This search runs through 16 crystals of space group P4mm, one PBEsol calculation in Quantum ESPRESSO at a time, until an effective electron mass of 0.44 mₑ, within 0.02 mₑ, turns up. From earlier calculations, the minimum direct gap of each candidate is known. The values are as follows.

| candidate | minimum direct gap (eV) |
|---|---|
| Ba2TiPbO6 | 1.6 |
| ScAl2GaN4 | 0.7 |
| CsNa2CuS2 | 0.6 |
| Li2Mg2CS | 1.3 |
| HfSnPb2O6 | 2.6 |
| HfPbO3 | 2.6 |
| CaZr2PbO6 | 3.4 |
| Mg2ZnCdO4 | 2.1 |
| Ba2SrTi3O9 | 2.2 |
| CaTiO3 | 2.9 |
| HfSnO3 | 2.0 |
| BaSrTi2O6 | 2.2 |
| CsNa2CuSe2 | 0.4 |
| CsKHCl | 3.2 |
| Na2Mg2CS | 0.9 |
| CsNa2CuTe2 | 0.5 |

Earlier data on crystals of space group P4mm suggest that the minimum direct gap and the effective electron mass rise together: a larger minimum direct gap mostly comes with a larger effective electron mass. The choice of candidates follows this.

First up is BaSrTi2O6, yielding 0.58 mₑ.

To bring the value down, we try Ba2TiPbO6, with a minimum direct gap of 1.6 eV, which is smaller. It returns 0.44 mₑ.

The result meets the target of 0.44 mₑ, so this crystal is the answer.